To find a crystal with an ionisation energy of 4.980 eV (tolerance 0.030 eV) among 8 films that contain germanium, we calculated candidates individually with PBE in GPAW 26.7.0. For each candidate, the table below lists the band gap from earlier calculations.

| candidate | crystal structure | film | band gap (eV) |
|---|---|---|---|
| Si3Ge(001) | P2/m | 20.3 Å, H-capped | 0.576 |
| Ge2SnTe2Se(11-20) | P3m1 | 8.4 Å | 0.711 |
| SiGe2(100) | Pmn2_1 | 8.0 Å, H-capped | 1.250 |
| Ge2Sn2Te3Se(010) | Cm | 6.5 Å | 0.641 |
| Na2ZnGeO4(010) | C2/m | 4.5 Å | 0.866 |
| SiGe(010) | Pmm2 | 21.8 Å, H-capped | 0.768 |
| Ge5S2O8(001) | – | 9 Å, S at the surface | 1.497 |
| Si5Ge(100) | I-4m2 | 3.9 Å, H-capped | 2.093 |

Earlier results for films that contain germanium show that those with a larger band gap mostly have a higher ionisation energy, and this trend guided the choice of candidates.

With Ge5S2O8(001) as the first candidate, the ionisation energy is 6.941 eV. Next, Si3Ge(001) was chosen for its smaller band gap of 0.576 eV, since the previous value was too high. It yields 4.370 eV. Following the linear estimate of about 0.795 eV for the band gap, the next candidate was SiGe(010) (0.768 eV), which yields 4.459 eV. The result falls short of the target. Moving to a larger band gap, we calculated SiGe2(100) (1.250 eV) and obtained 4.586 eV. With the results in hand and the search rule applied, the wanted crystal is expected to have a band gap between 1.250 eV and 1.497 eV. Among the candidates not yet tried, none lies in that range, and the search therefore ends here. The closest value was found for SiGe2(100), namely 4.586 eV.